Using PBE in the unnamed plane-wave code, we calculate the density of 14 crystals of three elements, one at a time, until we find one at 1.193 g/cm³ within 0.200 g/cm³.

The table below lists the mean atomic mass of each candidate, which is already known.

```
candidate          mean atomic mass (u)
ZnBe2Te5 (P-4m2)                  90.18
Mg3Si2N (P6/mmm)                  23.85
Ti2BN3 (P-62m)                    24.76
ZrSi3N3 (P4mm)                    31.07
CsPdMo (P4/nmm)                  111.76
AlGa2As3 (P3m1)                   65.20
Cd4Te3O (I-42m)                  106.05
ScSbTe3 (Cmmm)                   109.90
LiBiO (P6_3/mmc)                  77.31
Mg2SO (P-4m2)                     24.17
Ba2Tl3C (C2/m)                   149.97
TaCuP2 (R-3m)                     76.61
AlGa5As6 (P-4m2)                  68.76
PdSn2Se5 (P4/mmm)                 92.34
```

Among crystals of three elements, a higher mean atomic mass usually goes with a higher density, according to earlier results. This helps us decide which candidate to try next.

The first candidate is Ti2BN3, and its density comes out at 3.039 g/cm³. We are too high, which points to a crystal with a lower mean atomic mass. With 23.85 u, Mg3Si2N fits, and it gives 1.307 g/cm³. This crystal matches the target of 1.193 g/cm³, so the search ends after two runs.